Here's a search through 12 point defects in crystals that contain tantalum for a change in volume per atom of 0.650 % (tolerance 0.100 %). Each change in volume per atom is an rVV10 calculation in the unnamed code, done one candidate at a time.

The table below lists the distance to the site's neighbours of each candidate, as known from earlier calculations.

| candidate | crystal structure | defect | mean distance to neighbours (Å) |
|---|---|---|---|
| TaSn2Se4S2 | P3m1 | N-doped, cell of 36 atoms | 2.06 |
| Ta2MoTe2Se4 | P3m1 | Cl-doped, cell of 36 atoms | 2.51 |
| TaW3Te4Se4 | P3m1 | Br-doped, cell of 36 atoms | 2.68 |
| Hf3TaTeSe7 | P3m1 | Re-doped, cell of 48 atoms | 2.67 |
| Hf4TaTe4S6 | P-3m1 | I-doped, cell of 60 atoms | 2.97 |
| Hf2TaSnS8 | P3m1 | Ti-doped, cell of 48 atoms | 2.48 |
| Hf2TiTaSe8 | C2/m | Sb-doped, cell of 36 atoms | 2.86 |
| TaPt3Se4S4 | P3m1 | Br-doped, cell of 36 atoms | 2.90 |
| TaMoTeSe3 | P3m1 | Nb-doped, cell of 24 atoms | 2.71 |
| TaMnTe2Se2 | P-6m2 | Mg-doped, cell of 24 atoms | 2.86 |
| TaNbPdSe6 | Cm | P-doped, cell of 45 atoms | 2.54 |
| TaWMo2S8 | Pmm2 | I-doped, cell of 24 atoms | 2.80 |

Among point defects in crystals that contain tantalum, the earlier data show distance to the site's neighbours and change in volume per atom mostly rising together: a larger distance to the site's neighbours usually means a larger change in volume per atom. The choice of candidates follows that. Starting with I-doped TaWMo2S8, the calculated change in volume per atom is 1.921 %. That's too high, so next is a crystal with a smaller distance to the site's neighbours: Cl-doped Ta2MoTe2Se4, at 2.51 Å. It gives -1.944 %. The linear estimate from the last two results is a distance to the site's neighbours of about 2.70 Å. Nb-doped TaMoTeSe3 comes closest among those left, with 2.71 Å, and gives 0.930 %. Going by a straight line through the last two results, the target sits at roughly 2.69 Å in distance to the site's neighbours. Next is Br-doped TaW3Te4Se4 (2.68 Å), the closest match left, at -0.894 %. After four runs, I have to report that the search came up empty. The results and the search rule both point to a distance to the site's neighbours somewhere between 2.68 Å and 2.71 Å, and there's no untried candidate in that interval. Nb-doped TaMoTeSe3's value of 0.930 % was the nearest we got.